Biaxial strain in the (001) plane that gives Al2AsP (P-4m2) the wanted minimum direct gap

The goal is a minimum direct gap of 1.52 eV for Al2AsP (P-4m2), within 0.01 eV. The setting varied is the biaxial strain in the (001) plane. Calculations use PBE in VASP. Only the settings -2.4, -1.2, 0, +1.2 and +2.4 % are available for runs.

At 0 %, the first run gives 1.49 eV.

The value is too low. One run is not enough to know which way to go. A second run at +1.2 % provides this. It gives 1.41 eV.

The last step increased the distance to the target. The next setting, -1.2 %, lies on the other side. The calculation gives 1.50 eV.

The value approached the target but did not reach it. The setting is moved further, to -2.4 %. There the value is 1.52 eV.

The result 1.52 eV at -2.4 % meets the target. In total, four runs were made.